### Screening crystals that contain hafnium for a target volume per atom

Which of 11 crystals that contain hafnium has a volume per atom of 10.214 Å³, within 0.500 Å³? The volume per atom is calculated for one candidate at a time with PBE in VASP. The mean atomic mass, already known, is listed for each candidate below.

| candidate | structure | mean atomic mass (u) |
|---|---|---|
| Zr3Hf2O10 | R-3m | 52.71 |
| ZrHf2SnS8 | C2/m | 68.62 |
| Hf2ZnPt | P4mm | 154.36 |
| Hf3Rh3Si2Ge | P-6 | 108.11 |
| CaHfAl2O6 | Imm2 | 36.85 |
| ZrHfTi2O8 | P-4m2 | 41.12 |
| ZrHfMo2O8 | C222 | 49.13 |
| HfMo3N4 | Cmmm | 65.30 |
| SrCaHf2O6 | P4/mmm | 58.07 |
| Hf2Ta | cubic Laves | 179.31 |
| ZrHfSe4 | Cmmm | 97.60 |

In earlier results for crystals that contain hafnium, those with a higher mean atomic mass were mostly the ones with a larger volume per atom. This is used to pick the next candidate.

First comes Zr3Hf2O10, whose volume per atom comes out as 11.053 Å³. Too high. Moving to a lower mean atomic mass, the next choice is ZrHfMo2O8 (49.13 u), which yields 13.738 Å³. Against the rule of thumb, ZrHfMo2O8 moved the result away from the target. Clearly the mean atomic mass is not the only factor, and the search goes on. The next candidate, CaHfAl2O6, has a lower mean atomic mass (36.85 u), as the last result was too high. It gives 10.202 Å³. That is close enough to 10.214 Å³, so the search stops after three runs.